Out of 9 crystals that contain gallium, the search looks for one with a volume per atom of 28.40 Å³ ± 0.60 Å³. Each candidate is calculated in turn with PBEsol in VASP 6.6.1. The mean atomic mass, known for all candidates, is given in the table below.

| candidate | structure | mean atomic mass (u) |
|---|---|---|
| GaIn4BSb6 | Cm | 105.86 |
| YAlGaInN4 | Cm | 44.56 |
| Ga4InAs2P3 | Cm | 63.65 |
| Ga4InSb4P | R3m | 91.17 |
| ZnGa2Te4 | I-4 | 102.18 |
| Ga2In4Sb3P3 | C2 | 88.08 |
| AlGa3Sb4 | R3m | 90.40 |
| KGa2AuTe4 | I-4 | 110.74 |
| AlGaIn2O6 | Imm2 | 42.23 |

In earlier results for crystals that contain gallium, the volume per atom was mostly larger when the mean atomic mass was higher. This tendency is used to select among the candidates.

The first calculation, for Ga4InAs2P3, yields 22.07 Å³. Too low, so the search moves to a higher mean atomic mass. Ga2In4Sb3P3, with 88.08 u, gives 27.56 Å³. A linear estimate from the last two results places the target near a mean atomic mass of 91.82 u. The closest remaining candidate is Ga4InSb4P, at 91.17 u, which yields 28.00 Å³. This crystal is the one that was sought, and the search ends here.